## Search among crystals that contain copper for a target band gap

Sought: a crystal among 8 crystals that contain copper whose band gap is 0.167 eV, within 0.040 eV. The band gap is obtained with r2SCAN+rVV10 in VASP, for one candidate at a time. The geometries were taken from an earlier relaxation with HSE06.

The following table gives the known mean atomic mass of each candidate.

```
candidate    structure  mean atomic mass (u)
CdCu2SiS4       Pmn2_1                    49
CuAgHgSiTe4        I-4                   114
AlCuS2            R-3m                    39
CdCuAgSiTe4        I-4                   103
GaCuS2            R-3m                    49
ZnCu2SiS4       Pmn2_1                    44
AlGa2Cu3S6        C2/m                    46
MnCu2SiS4       Pmn2_1                    42
```

For crystals that contain copper, earlier results indicate that the band gap mostly falls as the mean atomic mass rises. Candidates were therefore chosen on this basis. The search begins with MnCu2SiS4, which gives 1.283 eV. The last value lies above the target. Moving to a higher mean atomic mass, CdCuAgSiTe4 (103 u) is calculated, and 0.620 eV is obtained. Since the value is too high, a candidate with a higher mean atomic mass is chosen. CuAgHgSiTe4 (114 u) gives 0.192 eV. The target of 0.167 eV is matched within the tolerance by this crystal, and the search was closed after three runs.